Screening films with (100) faces for a chosen maximum atomic spin moment

Among 13 films with (100) faces, one with a maximum atomic spin moment of 0.924 μB, within 0.100 μB, is sought. Candidates are calculated one at a time with WC in SIESTA. Before these calculations, the structures were relaxed with PBEsol. Earlier calculations give the density of states near the Fermi level of each candidate, as listed in the table below.

| candidate | crystal structure | film | DOS within 0.2 eV of the Fermi level (states/eV per atom) |
|---|---|---|---|
| FeCo2Ni(100) | I-4m2 | 3.5 Å | 1.3 |
| Mn2As(100) | P4/nmm | 8.9 Å | 0.7 |
| V5Se2O8(100) | – | 11 Å, Se at the surface | 0.5 |
| TiVO4(100) | P-42_1m | 4.6 Å | 0.4 |
| Co2C(100) | Pnnm | 6.5 Å | 1.0 |
| FeCoNi(100) | I4mm | 3.7 Å | 1.2 |
| CoCu4(100) | C2/m | 11.0 Å | 0.8 |
| LaMnRuSi2(100) | I-4m2 | 4.1 Å | 0.9 |
| Mn2Fe2Co(100) | C2/m | 11.5 Å | 1.2 |
| V5S2O8(100) | – | 11 Å, S at the surface | 0.4 |
| MnFeNi(100) | I4mm | 3.6 Å | 1.2 |
| Fe3NiP2(100) | Pmn2_1 | 3.5 Å | 0.9 |
| VO2(100) | – | 11 Å, O at the surface | 0.4 |

Among films with (100) faces, a higher density of states near the Fermi level has mostly come with a larger maximum atomic spin moment in earlier results, which guides the selection.

1. For FeCo2Ni(100), the first candidate, the maximum atomic spin moment comes out as 3.015 μB.
2. Too high. Moving to a lower density of states near the Fermi level, the next candidate is Mn2As(100) (0.7 states/eV per atom), which gives 3.358 μB.
3. The rule of thumb fails for Mn2As(100), whose result moved away from the target, so more than the density of states near the Fermi level is at work. The search goes on. Since the result is too high, TiVO4(100) is taken next, with its lower density of states near the Fermi level of 0.4 states/eV per atom. It gives 0.847 μB.

This crystal matches the target, and the search ends here.